# Finding the pressure that gives ZnSnSb2 (I-42d) the wanted band gap

At which pressure does the band gap of ZnSnSb2 (I-42d) come to 0.29 eV, within 0.02 eV? We answer this with calculations using r2SCAN in the unnamed plane-wave code. The settings available for the runs were 0, 1, 2 and 4 GPa, and no others.

Starting with 0 GPa, we get 0.18 eV. With the first run at an extreme setting and its value too low, every remaining setting lies on one side of it. Of these, we take 1 GPa next, and it gives 0.28 eV. The result is within the tolerance, so the search is complete after two runs in total.